Choice of biaxial strain in the (001) plane for a required volume per atom in W5Si9Ge (Fmm2)

For W5Si9Ge (Fmm2), which biaxial strain in the (001) plane gives a volume per atom of 13.66 Å³ within 0.03 Å³? Calculations with MACE-MPA-0 in MACE 0.3.16 answer this. Runs are possible at -3, -2, -1 and 0 % only.

Start at −2 %. Result: 13.25 Å³.

Current result: too low. From physics, stretching a crystal usually gives it more volume. So the search moves to 0 %. Result: 13.67 Å³.

This is within the tolerance. The search ends after two runs.

For reference, interpolation puts exactly 13.66 Å³ at about −0.05 %.